## Target ionisation energy of AlGa2As3 (P3m1) by varying the thickness of a film with (11-20) faces

At which thickness of a film with (11-20) faces does the ionisation energy of AlGa2As3 (P3m1) reach 5.326 eV, within 0.010 eV? Calculations with PBE+D3(BJ) in VASP answer this. These calculations use structures relaxed with PBEsol. No setting other than 4, 6, 8 and 10.1 Å can be run.

A first calculation at 10.1 Å yields 5.040 eV. With the first run at an extreme setting and its value too low, the search can only continue to one side. 8 Å gives 5.082 eV. The step helped but fell short. A run further on, at 4 Å, gives 5.325 eV. The target, 5.326 eV, is met within tolerance, and the search ends.